At what thickness of a film with (110) faces does HfC (zinc blende) reach an ionisation energy of 3.346 eV, to within 0.030 eV? Calculations with PBE in GPAW 26.7.0 can settle this. The settings available are 3.6, 7.1, 10.7 and 14.3 Å. No other values can be run.

The first run, at 10.7 Å, gives 3.192 eV. This falls short of the target. To find out which way to move, the next run is at 3.6 Å, and it comes out at 3.772 eV.

Since 3.6 Å and 10.7 Å bracket the target, I tried 7.1 Å, which lies between them. That gives 3.348 eV. That meets the target within the tolerance, and the search ends here.